### Screening crystals of space group P-6m2 for one particular density

Among 9 crystals of space group P-6m2, we look for a density of 4.07 g/cm³, within 0.30 g/cm³. Calculations with PBEsol in VASP 6.6.1 handle one candidate at a time.

Before any calculation, the mean atomic mass of every candidate is at hand:

```
candidate	mean atomic mass (u)
PtRu5	116.74
NbRuBr2N2	63.63
Ga4Ag	77.35
AlCo6W	70.55
ZnAl2SnO6	33.40
BaAlPb	123.84
V2SbTe	87.81
NiAgRh6	98.00
BaAl9FeNi	41.23
```

For crystals of space group P-6m2, the mean atomic mass and the density tend to rise together. Earlier results show that a higher mean atomic mass mostly means a higher density. The search follows that hint. We start with Ga4Ag. The calculation gives 7.42 g/cm³. This is above the target. A candidate with a lower mean atomic mass should help, and BaAl9FeNi has one, at 41.23 u. Its result is 3.87 g/cm³. It lies within the tolerance, so this is the crystal that was sought. The search took two runs.